Screening crystals of space group P-4m2 that contain sulfur by band gap

Which of 8 crystals of space group P-4m2 that contain sulfur has a band gap of 1.29 eV, within 0.05 eV? The band gap is calculated with WC in SIESTA, one candidate at a time.

Each candidate's mean atomic mass is already available. Here they are.

```
candidate  mean atomic mass (u)
GaCuS2                    49.35
Zn2SeS                    60.45
TlCuS2                    83.01
ZnHgS2                    82.52
Hg2SeS                   128.05
Cd2SeS                    83.96
Zn2TeS                    72.60
MgPbS2                    73.91
```

For crystals of space group P-4m2 that contain sulfur, earlier data suggest the mean atomic mass and the band gap mostly move in opposite directions: a higher mean atomic mass usually means a smaller band gap. This steers the search.

The first candidate is Zn2SeS, with a band gap of 1.65 eV.

The result is above the target. Moving to a higher mean atomic mass, we try MgPbS2 (73.91 u), which gives 0.95 eV.

The last two results, taken on a straight line, suggest a mean atomic mass of roughly 67.37 u. Nearest to that among the rest is Zn2TeS (72.60 u), giving 0.99 eV.

The search ends without a match. Based on the results so far and the rule guiding the search, the wanted crystal should have a mean atomic mass between 60.45 u and 72.60 u, but none of the untried candidates falls in that range. The closest result was Zn2TeS's, at 0.99 eV. This took three runs in total.